To find which of 12 crystals that contain nitrogen has a minimum direct gap of 4.121 eV within 0.200 eV, I calculated the candidates one by one with PBE+D3(BJ) in GPAW 26.7.0. Prior to these calculations, the crystal structures were relaxed with PBEsol.

The following table lists the mean atomic mass of each candidate, which was known before the search.

| candidate | structure | mean atomic mass (u) |
|---|---|---|
| AgNO3 | R-3c | 34 |
| GaN | zinc blende | 42 |
| Si3Ge3N8 | R3 | 30 |
| Si2GeN4 | Cc | 26 |
| ZnSnN2 | Pna2_1 | 53 |
| Zn2SiGeN4 | P2_1 | 36 |
| SiGeSn2N4 | Pmc2_1 | 49 |
| Sn3N4 | P6_3/m | 59 |
| AlN | zinc blende | 20 |
| Si2N2O | Cmc2_1 | 20 |
| Ca2NF | P-3m1 | 28 |
| Ca3BiN | Pm-3m | 69 |

I picked the next candidate using a trend seen in earlier results for crystals that contain nitrogen, where those with a higher mean atomic mass mostly have a smaller minimum direct gap.

The first candidate is Sn3N4, whose minimum direct gap comes out as 0.156 eV.

Since the result falls short of the target, the next candidate has a lower mean atomic mass. I took AlN (20 u) and obtained 4.172 eV.

With this result, the crystal meets the target value 4.121 eV, and no further candidates were needed.